# Selecting a crystal by its density of states near the Fermi level from among crystals that contain palladium

Among 10 crystals that contain palladium, one is sought with a density of states near the Fermi level of 1.4 states/eV per atom, within 0.1 states/eV per atom. Since each density of states near the Fermi level must be calculated with rev-vdW-DF2 in CP2K 2026.2, the candidates are taken one by one.

Values of the mean nearest-neighbour distance from earlier calculations are available for all candidates and are listed below.

```
candidate  structure  mean nearest-neighbour distance (Å)
Pd2SiSn       Pmn2_1                               2.5588
Pd2Ge       P6_3/mmc                               2.6131
Li2InPd        F-43m                               2.7679
ScGaPd2      Heusler                               2.7534
Zr2ZnPd      Heusler                               2.8961
Ta2PdS6         C2/m                               2.4130
LiPd2Sb      Heusler                               2.7763
ScAlPd2      Heusler                               2.7534
PdPtSi2       Pmc2_1                               2.4461
ScInPd2      Heusler                               2.8379
```

Since earlier results for crystals that contain palladium show that a larger mean nearest-neighbour distance mostly comes with a higher density of states near the Fermi level, the candidates are chosen with this in mind.

The first candidate is ScInPd2, and its density of states near the Fermi level comes out as 0.5 states/eV per atom. Too low. We move to a larger mean nearest-neighbour distance and take Zr2ZnPd, whose mean nearest-neighbour distance is 2.8961 Å. The result is 1.4 states/eV per atom. This agrees with the target of 1.4 states/eV per atom within the tolerance, which identifies the crystal sought after two runs.